We seek, among 11 crystals of space group Imm2, one with a maximum atomic spin moment of 0.6 μB (tolerance 0.1 μB). Candidates are calculated one by one with r2SCAN in VASP. All structures were first relaxed using PBE.

For reference, earlier calculations provide the density of states near the Fermi level of every candidate:

```
candidate,DOS within 0.2 eV of the Fermi level (states/eV per atom)
SrRu2PbO6,0.276
CoNiCu,1.008
ZrTi2TaVN5,0.448
ZrHfNb2VN5,0.520
HfTiVN3,0.381
ZrTiCrN3,0.311
CoCuRu,0.886
Sr2IrS2O2,0.262
BaSrRu2O6,0.270
SrCaRu2O6,0.299
MnCrSe2,0.520
```

In earlier results for crystals of space group Imm2, the density of states near the Fermi level and maximum atomic spin moment mostly rise together, a higher density of states near the Fermi level going with a larger maximum atomic spin moment. This shapes the choice.

The first candidate is ZrTiCrN3. Its maximum atomic spin moment comes out at 2.8 μB. Too high. We therefore take Sr2IrS2O2, whose density of states near the Fermi level is lower (0.262 states/eV per atom), and obtain 0.6 μB. That matches the target within the tolerance, and the search is complete after two runs.